**Pressure required for a target change in volume per atom of BaCaHfTiO6 (I-4)**

Target: a change in volume per atom of -4.7 % for BaCaHfTiO6 (I-4), within 0.2 %, set by pressure. Runs use LDA in VASP. Calculations are available only at 2.5, 5, 7.5 and 10 GPa.

A first run at 7.5 GPa yields -3.7 %.

Too high, with no direction known from one run. A second run at 5 GPa gives -2.5 %.

A linear estimate from the last two runs puts the target near 9.6 GPa. The closest setting available is 10 GPa, which gives -4.8 %.

This meets the target within the tolerance, and no further runs are needed.